Which of 16 crystals that contain tellurium has a mean nearest-neighbour distance of 2.469 Å, within 0.040 Å? Candidates are calculated one by one, using PBEsol in VASP. The following table gives the known mean atomic mass for every candidate.

| candidate | structure | mean atomic mass (u) |
|---|---|---|
| TbTe2 | P4/nmm | 138.0 |
| Au2HgSiTeSe3 | Cm | 123.4 |
| Sc6TiTe2 | P-62m | 63.6 |
| Pb5Te4Se | I4/mmm | 162.5 |
| MgZn3Te4 | I-42m | 91.4 |
| Sr2NiTeO6 | C2/m | 45.8 |
| GaCuTeSe | P3m1 | 85.0 |
| Cu2HgGeTe4 | I-4 | 113.8 |
| CdSiTeC | P3m1 | 70.0 |
| Pb5TeSe2S2 | I4mm | 138.6 |
| Au2Ge2Te5 | P3m1 | 130.8 |
| NaNiTe2 | C2/c | 84.2 |
| MoTeN3F3 | Cm | 40.3 |
| Cd6TeSe3S2 | Cm | 91.9 |
| CaTeO3 | P2_1/m | 43.1 |
| MgZn4CdTe6 | C2 | 97.0 |

Earlier results for crystals that contain tellurium show that those with a higher mean atomic mass mostly have a larger mean nearest-neighbour distance. This guides the choice of candidates.

1. Pb5TeSe2S2 was calculated first and gives 2.915 Å.
2. Being too high, this points towards a lower mean atomic mass. The candidate MgZn4CdTe6, with a mean atomic mass of 97.0 u, gives 2.656 Å.
3. The last two results, joined by a straight line, point to a mean atomic mass of about 67.0 u. CdSiTeC, with 70.0 u, is the closest remaining candidate and gives 2.113 Å.
4. The straight line through the two latest results meets the target at a mean atomic mass of about 87.7 u. Among the remaining crystals GaCuTeSe, with 85.0 u, is closest, and its result is 2.430 Å.

This crystal fits the target, and the search stops here.